The minimum direct gap is to be calculated with revTPSS in VASP, one crystal at a time, until one of 14 crystals that contain sulfur is found with a value of 0.841 eV, within 0.060 eV. The structures used here had been relaxed beforehand with a different method, r2SCAN+D3(BJ). As a guide, the mean atomic mass of each candidate, already known, is listed in the following table.

```
candidate         mean atomic mass (u)
WS2 (R3m)                           83
MoSeS (P-3m1)                       69
As2Te2S (Cm)                        87
Sb2Te2S (Cm)                       106
WSeS (P-3m1)                        98
Li2Bi2SO3 (Imm2)                    64
ZrSn3S8 (C2/m)                      59
CdSnS2 (R3m)                        74
Na2Bi2SO3 (Imm2)                    68
Ag2Bi2SO3 (Imm2)                    89
Ga4Se3S (Cm)                        68
Pt4SeS7 (P3m1)                      90
Zr2Se3S (Cm)                        75
W4Se5S3 (P3m1)                     102
```

Among crystals that contain sulfur, a higher mean atomic mass has mostly gone together with a smaller minimum direct gap in earlier results. The search uses this as a guide. Starting with ZrSn3S8, the calculated minimum direct gap is 1.081 eV. The value is too high, so the search turns to a higher mean atomic mass: Li2Bi2SO3, at 64 u, gives 1.877 eV. Li2Bi2SO3 takes the value further from the target, not closer, which shows that the mean atomic mass is only part of the picture. The search carries on. Since the value is too high, the next crystal should have a higher mean atomic mass. The choice is Pt4SeS7, at 90 u, and it yields 0.822 eV. This value satisfies the tolerance, and the search among the crystals stops with this one.